Finding the biaxial strain in the (001) plane that gives Nb3Pt (Pm-3n) a chosen mean nearest-neighbour distance

The goal is to find the biaxial strain in the (001) plane that gives Nb3Pt (Pm-3n) a mean nearest-neighbour distance of 2.676 Å, within 0.002 Å. Calculations with PET-OMat-S in UPET 0.3.1 are used for this. We were limited to runs at -1, 0, +1 and +2 %.

The first calculation is at +2 %. The result is 2.690 Å.

So far the result is too high. Since stretching a crystal usually moves its atoms apart, the next setting should be 0 %. The run with 0 % gives 2.677 Å.

This value is close enough to 2.676 Å. No further runs are needed.